The task: find one of 12 crystals that contain fluorine whose Fermi velocity is 7.811 ×10⁵ m/s, within 0.200 ×10⁵ m/s. We calculate candidates one by one with r2SCAN in VASP 6.6.1. All structures are first relaxed with PBEsol. Only then do we compute the values.

The mean atomic mass of every candidate is already known. The table lists it.

| candidate | structure | mean atomic mass (u) |
|---|---|---|
| Co2PF | R-3m | 41.96 |
| AgF | rock salt | 63.43 |
| SnPF | P-6m2 | 56.23 |
| Ni2NF | R3m | 37.60 |
| Pb2SbF | P4/mmm | 138.79 |
| SnPbPF | Amm2 | 93.97 |
| SnBiF | P-6m2 | 115.56 |
| NbSe2F | P4/mmm | 67.46 |
| La2CF | R-3m | 77.21 |
| SnSbF | P-6m2 | 86.49 |
| Zn2PF | R-3m | 45.18 |
| Ni2NF | P-4m2 | 37.60 |

Earlier data on crystals that contain fluorine show a trend. Those with a higher mean atomic mass mostly also have a higher Fermi velocity. We let this trend guide the search.

Candidate one is Zn2PF. The calculation gives 5.047 ×10⁵ m/s. Too low. La2CF has a higher mean atomic mass, 77.21 u. Its result is 5.905 ×10⁵ m/s. The value falls short. We choose SnPbPF, whose mean atomic mass of 93.97 u is higher. The calculation yields 5.323 ×10⁵ m/s. Against expectation, SnPbPF takes us further from the target. Other factors besides the mean atomic mass matter. We keep searching. We need a higher value, so we move to a higher mean atomic mass. SnBiF has 115.56 u and gives 7.922 ×10⁵ m/s. So this crystal is the one we want. The search ends.